The target is a mean nearest-neighbour distance of 2.429 Å for MnFe3CoNi3 (Pmm2), with a tolerance of 0.002 Å. The pressure is varied between runs, each calculated with MACE-MPA-0 in MACE 0.3.16. At settings other than 0, 3, 6 and 9 GPa, no runs could be done.

A first run is made at 0 GPa. It gives 2.441 Å.
The current result is too high, and pressure usually brings the atoms closer together. This fixes the side on which the next setting is chosen. At 3 GPa the calculation gives 2.430 Å.
With this value the tolerance is met, and the search is complete.